This section identifies which of 11 crystals that contain hafnium reaches a longitudinal speed of sound of 6.523 km/s to within 0.090 km/s. Each candidate is calculated in turn with MACE-MPA-0 in MACE.

Values of mean nearest-neighbour distance for all candidates, known from earlier calculations, are collected in the table below.

\begin{tabular}{lrr}
\hline
candidate & structure & mean nearest-neighbour distance (Å) \\
\hline
Hf3GeO8 & P2/m & 2.008 \\
Hf2SiN4 & Imma & 2.012 \\
HfVO4 & I4\_1md & 1.955 \\
Zr2Hf4NbN7 & C2/m & 2.230 \\
LuY3Zr4Hf8 & P-6m2 & 3.170 \\
HfGeO4 & Cmmm & 1.952 \\
Hf2MnNi & P4/mmm & 2.727 \\
ZrHfCoNi3Si4 & P2 & 2.379 \\
Hf4TiSi2SnO16 & P-4m2 & 1.823 \\
ZrHfW2N4 & P-6m2 & 2.204 \\
HfTiS4 & Cmmm & 2.445 \\
\hline
\end{tabular}

Earlier results for crystals that contain hafnium link a larger mean nearest-neighbour distance to a lower longitudinal speed of sound in most cases, and the candidates are chosen accordingly.

The calculation begins with ZrHfW2N4 and yields 5.209 km/s. Since the result falls short of the target, the next candidate has a smaller mean nearest-neighbour distance. This is Hf4TiSi2SnO16 (1.823 Å), which gives 6.469 km/s. This crystal is therefore the one sought, found after two runs.